The target is a transverse strain of 0.38 % for HfMo2N3 (C2/m), with a tolerance of 0.04 %. The strain along [010] under uniaxial stress is varied, and each setting is calculated with r2SCAN in VASP. Only the values -1.6, -0.8, +0.8 and +1.6 % can be sampled in the calculations.

The search begins at +0.8 %, which gives -0.19 %. The value is too low at this point. We moved to -0.8 %, since a crystal that is stretched in one direction usually shrinks across it. The new value is 0.19 %. A linear estimate from the last two runs puts the target near -1.60 %. The closest setting is -1.6 %. It gives 0.39 %. This meets the target of 0.38 % within the tolerance. The search ends.